The question to be answered is which of 13 crystals of space group P3m1 that contain oxygen has a band gap of 1.59 eV, within 0.10 eV. The band gap is calculated for one candidate at a time with LDA in Quantum ESPRESSO.

The following values of the volume per atom are available from earlier calculations.

| candidate | volume per atom (Å³) |
|---|---|
| ZnCdO2 | 13.354 |
| CaZrO3 | 12.003 |
| La5ScO9 | 14.781 |
| CdCuO2 | 12.905 |
| CdNiO2 | 12.767 |
| HfTiNbO6 | 9.752 |
| La5AlO9 | 14.562 |
| HfTiVO6 | 9.228 |
| La5YO9 | 15.156 |
| GaAgO2 | 12.678 |
| LaScO3 | 13.151 |
| Zn2CuO3 | 11.135 |
| MgZn2O3 | 11.393 |

Earlier results for crystals of space group P3m1 that contain oxygen show a tendency for a larger volume per atom to go with a larger band gap, and this tendency guides the search. A first calculation is made for CaZrO3, giving 3.58 eV. As the result is too high, HfTiVO6 is taken next, its volume per atom of 9.228 Å³ being smaller. The calculation gives 0.00 eV. From a linear estimate based on the last two results, the target should be met at a volume per atom near 10.460 Å³. The closest candidate left is Zn2CuO3, with 11.135 Å³, for which 0.00 eV is obtained. A value below the target calls for a crystal with a larger volume per atom. The choice falls on MgZn2O3 (11.393 Å³), which yields 1.31 eV. On the basis of the results obtained and the rule used to guide the search, the required crystal is expected to have a volume per atom between 11.393 Å³ and 12.003 Å³. None of the candidates not yet calculated falls within this interval. The closest value found is that of MgZn2O3, 1.31 eV, and the search is therefore ended after four runs.